## The density across crystals that contain rhodium: finding a match to a target

Using rev-vdW-DF2 in VASP, we calculate the density of 12 crystals that contain rhodium one at a time until one comes to 15.85 g/cm³, within 0.30 g/cm³.

The mean atomic mass is already known for every candidate and is listed below.

```
candidate,structure,mean atomic mass (u)
CoRhSb2O6,P4mm,50.14
CoRh,WC type,80.92
RhTe2,CdI2 type,119.37
NbRhTe2Se2,Pm,101.49
RhAsSe3,C2/m,82.95
YRh,CsCl type,95.91
TaCuRhRu,P4mm,112.12
RhW,CsCl type,143.38
Al4Ni3Rh,P4/mmm,48.36
MgRh,CsCl type,63.61
RhSBr,Pmmn,71.62
TaAlRhRu,P4mm,102.98
```

Earlier results for crystals that contain rhodium show that those with a higher mean atomic mass mostly have a higher density. This guides the choice of the next candidate. The first candidate is YRh, with a density of 8.07 g/cm³. Too low. The next candidate, RhTe2, has a higher mean atomic mass (119.37 u) and gives 8.21 g/cm³. That is too low, so next we take a crystal with a higher mean atomic mass: RhW, whose mean atomic mass is 143.38 u. It gives 15.73 g/cm³. This is the crystal we were looking for, and the search ends here.